Question: which biaxial strain in the (100) plane brings the strain normal to the plane of Ti5CoSb2 (I4/mcm) to 1.1 %, within 0.2 %? We use PET-OMAD-S calculations in UPET to find out. The available settings are -3, -1.5, +1.5 and +3 %. No other values can be used.

First we calculate at +1.5 %. This gives -1.1 %. So far the result is too low. We use a known fact here: a crystal that is stretched in a plane usually gets thinner across it. This points to -3 %, which gives 2.5 %.

From the last two runs, a straight line points to about -1.2 %. We use -1.5 %, the nearest available setting. The result is 1.2 %. This lies within the tolerance. The search took three runs.